For PbBi2Te4 (I-4m2), the volume per atom is to be brought to 34.901 Å³ within 0.200 Å³ by choosing the pressure. Runs use PBEsol in GPAW. Calculations are limited to 0, 1.5, 3 and 6 GPa.

The search begins at 6 GPa, which gives 31.152 Å³.
So far the result is too low. It is known that pressure lowers the volume per atom. The search therefore moves to 3 GPa, which gives 32.783 Å³.
The last two runs, joined by a straight line, point to about −0.9 GPa. The run is made at 0 GPa, the nearest setting, and gives 35.006 Å³.
This lies close enough to the target of 34.901 Å³, and the search stops after three runs.